A search over the pressure for a given density of Al2Au (antifluorite)

We wanted to find the pressure at which the density of Al2Au (antifluorite) came to 7.929 g/cm³, within 0.040 g/cm³, and answered this with PBEsol calculations in GPAW 26.7.0. Runs could be carried out only at 0, 1.5, 3 and 6 GPa, so the search was restricted to these settings.

A first run was made at 1.5 GPa. It gave 7.766 g/cm³. At this stage the value was too low. It is known that pressure raises the density. The search therefore continued with 6 GPa, and the result was 8.036 g/cm³. According to a straight line through the two latest points, the target lay near 4.2 GPa. A run at 3 GPa, as close to this as possible, gave 7.860 g/cm³. The settings 3 GPa and 6 GPa were neighbours, and the target of 7.929 g/cm³ lay between their results. Neither result fell within the tolerance, so the search ended without a match. The closer of the two was 3 GPa, with 7.860 g/cm³. A straight line between the two results reached the target at about 4.2 GPa.

The table below lists every run described above, in the order in which it was carried out.

<table>
<tr><th>pressure (GPa)</th><th>density (g/cm³)</th></tr>
<tr><td>1.5</td><td>7.766</td></tr>
<tr><td>6</td><td>8.036</td></tr>
<tr><td>3</td><td>7.860</td></tr>
</table>